Target: a shear modulus of 51.1 GPa, give or take 2.0 GPa. Candidates: 11 crystals of space group Cmmm. Method: SevenNet-0 in SevenNet 0.13.0, one crystal per run.

For every candidate, the formation energy is available from earlier calculations. They are listed below.

```
candidate,formation energy (eV/atom)
ZrGe2SnO8,-2.0165
TiSiO4,-2.8146
NbSO,-1.6830
HfGeO4,-2.5636
HfGe2SnO8,-2.0854
Mg3CdH8,-0.0828
MnFe2Ni2Pt3,-0.1220
Fe2Ni9Pt,-0.0230
TiIrO4,-1.8596
GePbO4,-1.1607
TiGe2SnO8,-1.9827
```

Earlier results for crystals of space group Cmmm show that those with a higher formation energy mostly have a lower shear modulus. That guides the choice here.

The first crystal calculated is TiGe2SnO8. Result: 102.5 GPa.

Since that is too high, we pick a crystal with a higher formation energy, namely MnFe2Ni2Pt3 at -0.1220 eV/atom. It gives 44.9 GPa.

Since that is too low, we pick a crystal with a lower formation energy, namely NbSO at -1.6830 eV/atom. It gives 50.9 GPa.

This crystal meets the condition, and the search ends here.